**Screening of crystals of space group P6_3mc that contain oxygen for a specified minimum direct gap**

We sought to identify which of 9 crystals of space group P6_3mc that contain oxygen has a minimum direct gap of 5.40 eV, to within 0.08 eV, by calculating the minimum direct gap of one candidate at a time with HSE03 in VASP 6.6.1. All calculations were carried out on structures relaxed beforehand with PBE. The candidates and their known mean atomic masses are listed in the table below.

| candidate | mean atomic mass (u) |
|---|---|
| SiGeO4 | 27 |
| TiSiO4 | 23 |
| AlNO4 | 17 |
| AlSbO4 | 35 |
| SnSiO4 | 35 |
| HfSiO4 | 45 |
| AlBiO4 | 50 |
| AlPO4 | 20 |
| VAlO4 | 24 |

In previous work on crystals of space group P6_3mc that contain oxygen, crystals with a higher mean atomic mass were found for the most part to have a smaller minimum direct gap. This observation informed the order in which candidates were examined.

VAlO4 was calculated first, with a minimum direct gap of 4.49 eV. Since the value was too low, AlNO4 was calculated next, its mean atomic mass of 17 u being lower. The result was 6.09 eV. Fitting a straight line to the last two results suggests a mean atomic mass of roughly 20 u. AlPO4, at 20 u, is the closest of the candidates left and gave 6.76 eV. Contrary to the rule of thumb, the value for AlPO4 lies further from the target, so the mean atomic mass is not all that matters. The search was continued. Since the value was too high, TiSiO4 was calculated next, its mean atomic mass of 23 u being higher. The result was 5.38 eV. As the value lies within the tolerance, this is the crystal sought, found after four runs.